Calculations with PBEsol in GPAW 26.7.0 locate the biaxial strain in the (11-20) plane that brings the volume per atom of MnFe3 (R-3m) to 10.805 Å³, within 0.010 Å³. Results are available solely for -1, -0.5, 0, +0.5 and +1 %.

At 0 % the result is 10.872 Å³. The result is too high, and because stretching a crystal usually gives it more volume, the correction points toward −1 %. The run there gives 10.733 Å³. A linear estimate places the target at about −0.48 %. The run at the nearest setting, −0.5 %, yields 10.803 Å³. The target of 10.805 Å³ is thus met within the tolerance.